We look for the biaxial strain in the (0001) plane that brings the minimum direct gap of BaTiO3 (R3m) to 2.718 eV, with a tolerance of 0.020 eV. Each run uses WC in GPAW. You can run the calculation only at 0, +1.5, +3 and +4.5 %.

At 0 %, the first calculation yields 2.552 eV.

Since the first run sits at an end of the available range and falls short of the target, the search continues on the one side that is left. The next run uses +1.5 % and gives 2.724 eV.

This lies within the tolerance, so the search stops.